To find which of 12 crystals of space group Imm2 has a maximum zone-centre phonon frequency without LO shift of 366.01 cm⁻¹ within 7.00 cm⁻¹, I calculated the candidates one by one with r2SCAN in VASP.

The table below gives the mean nearest-neighbour distance of every candidate, taken from earlier calculations.

| candidate | mean nearest-neighbour distance (Å) |
|---|---|
| GaIn2P3 | 2.428 |
| Al2InSb3 | 2.697 |
| Al2InSbP2 | 2.452 |
| Mg3Te2Se | 2.653 |
| Al2GaAsP2 | 2.387 |
| Al3AsP2 | 2.382 |
| SiGe5 | 2.419 |
| Al3Sb2As | 2.538 |
| In3Sb2As | 2.715 |
| B5SbAs2P2 | 2.048 |
| AlGa2SbAs2 | 2.503 |
| Ga3Sb2As | 2.529 |

For crystals of space group Imm2, earlier calculations show that the maximum zone-centre phonon frequency without LO shift mostly falls as the mean nearest-neighbour distance rises: a larger mean nearest-neighbour distance usually comes with a lower maximum zone-centre phonon frequency without LO shift. This guided my choice.

Starting with In3Sb2As, I obtain 209.15 cm⁻¹. Because this is too low, I picked AlGa2SbAs2 next, with a smaller mean nearest-neighbour distance (2.503 Å). The calculation yields 362.10 cm⁻¹. That is within the tolerance of the target, and I stopped the search at this crystal.